The task is to identify which of 12 crystals of space group P4/mmm has an elastic constant C44 within 3 GPa of 106 GPa, calculating the elastic constant C44 with EAM in LAMMPS 22 Jul 2025 for one candidate at a time.

Values of volume per atom from earlier calculations are available for all candidates and are shown in the following table.

```
candidate  volume per atom (Å³)
TiTaMo6                  16.039
Fe6PdPt                  12.303
Co3NiCu4                 11.403
Co9PdPt2                 11.996
Ta2Al5Cu                 16.092
FeCo6Pt7                 12.871
NiCu                     11.342
Fe5Co4Ni                 11.404
NiCu2Pt                  11.692
NiAg                     14.545
Fe8Co7Ni                 11.392
FePd6Pt                  14.312
```

Within crystals of space group P4/mmm, earlier results link a larger volume per atom to a lower elastic constant C44 in most cases. Candidates are chosen with this in mind. The search begins with FeCo6Pt7, which gives 96 GPa. Since the value is below the target, the next candidate has a smaller volume per atom: Fe6PdPt at 12.303 Å³, giving 83 GPa. The result for Fe6PdPt moved away from the target, against the rule of thumb, so the volume per atom is not all that counts. The search continues. To bring the value up, NiCu is chosen for its smaller volume per atom of 11.342 Å³. It yields 107 GPa. This is the crystal the search was looking for.